Using SevenNet-0 in SevenNet 0.13.0, we look for the pressure that brings the density of LaBO3 (Pnma) to 5.44 g/cm³, allowing a tolerance of 0.03 g/cm³. No settings other than 0, 1.5, 3 and 6 GPa were considered in the runs.

The first run, at 0 GPa, gives 5.19 g/cm³. The current value is too low, and the physics offers a clear guide here: pressure raises the density. Following this, the search turns to 1.5 GPa, where the value is 5.27 g/cm³. Fitting a straight line to the last two results gives an estimate of about 4.7 GPa. The nearest available choice is 6 GPa, where the calculation returns 5.51 g/cm³. The runs at 1.5 GPa and 6 GPa enclose the target. A calculation at 3 GPa, between them, gives 5.35 g/cm³. No available setting meets the target of 5.44 g/cm³ within the tolerance. The results for the neighbouring settings 3 GPa and 6 GPa bracket it, but both miss. Of the two, 6 GPa comes closest, giving 5.51 g/cm³, and linear interpolation places the target at roughly 4.7 GPa.